The target is a volume per atom of 27.27 Å³ for SrAl2InSb (P3m1), to within 0.02 Å³. Runs with PET-OMAD-S in UPET at different values of the share of In replaced by Cd are used to locate it. Only the settings 0, 33.3, 66.7 and 100 % were available for the runs.

At 66.7 %, the starting point, the result is 27.13 Å³.
The value is below the target. Since one run alone does not indicate the direction, we try 0 %, which gives 27.40 Å³.
A straight line through the last two runs reaches the target at about 32 %. The nearest available setting is 33.3 %, which gives 27.27 Å³.
The search is therefore complete after three runs.